**Finding the pressure that gives CoMo2 (fluorite) its wanted volume per atom**

For CoMo2 (fluorite), we search for the pressure that yields a volume per atom of 14.8 Å³ within 0.1 Å³, running AM05 calculations in VASP. Only the settings 0, 4, 8 and 16 GPa enter the calculations, so the answer must come from among them.

Starting at 0 GPa, we find 15.1 Å³. The current result is too high, and pressure lowers the volume per atom. The next run therefore uses 8 GPa and yields 14.6 Å³. A linear estimate places the target at about 4.8 GPa. Taking the nearest available setting, 4 GPa, we obtain 14.8 Å³. The value now falls within the tolerance, which ends the search after three runs.